### Screening films that contain tellurium for a target ionisation energy

Among 8 films that contain tellurium, we look for an ionisation energy of 5.222 eV. Anything within 0.030 eV will do. The ionisation energy comes from PBEsol+D3 calculations in GPAW, done for one candidate after another. Keep in mind where the structures come from. They were relaxed earlier with r2SCAN. From earlier calculations, we have the following values of band gap.

| candidate | crystal structure | film | band gap (eV) |
|---|---|---|---|
| Mg5Te3Se2(100) | C2/m | 13.7 Å | 1.2 |
| MgTe(10-10) | wurtzite | 4.0 Å | 2.9 |
| BeCd4Te3Se2(010) | Cm | 8.7 Å | 1.6 |
| MgCd2Te2Se(11-20) | P3m1 | 4.5 Å | 2.5 |
| ZnHgTeS(11-20) | P3m1 | 8.6 Å | 1.2 |
| Cs2TeCl6(111) | Fm-3m | 18.1 Å | 2.7 |
| ZnHgTeSe(11-20) | R3m | 4.3 Å | 1.9 |
| HgZnTe2(11-20) | R3m | 11.1 Å | 0.9 |

In earlier results for films that contain tellurium, band gap and ionisation energy mostly rise together. So we pick candidates by their band gap.

We begin with MgTe(10-10). Its calculated ionisation energy is 5.872 eV. Above the target, so the next candidate should have a smaller band gap. BeCd4Te3Se2(010), at 1.6 eV, gives 5.549 eV. Too high, so the next pick has a smaller band gap. That is HgZnTe2(11-20), at 0.9 eV, and it comes out at 5.074 eV. With the result below the target, the search moved to Mg5Te3Se2(100), whose band gap is larger at 1.2 eV, and obtained 5.207 eV. So this is the crystal that matches the target of 5.222 eV. The search ends.